Minimum optical phonon frequency of Sb (R-3m) as a function of biaxial strain in the (0001) plane

We look for the biaxial strain in the (0001) plane at which Sb (R-3m) has a minimum optical phonon frequency of 105.2 cm⁻¹, within 2.0 cm⁻¹. The runs use PBEsol in VASP 6.6.1. Admissible settings: -2.4, -1.2, 0, +1.2 and +2.4 %. No intermediate values can be computed.

First run: 0 %, result 88.6 cm⁻¹.

Since the value is below the target and one run gives no direction, the next run is at +1.2 %. The result is 78.5 cm⁻¹.

A line through the last two points meets the target at about -2.0 %. The run at -2.4 %, the nearest setting, yields 105.4 cm⁻¹.

This meets the target 105.2 cm⁻¹ within the tolerance. The search ends, having taken three runs.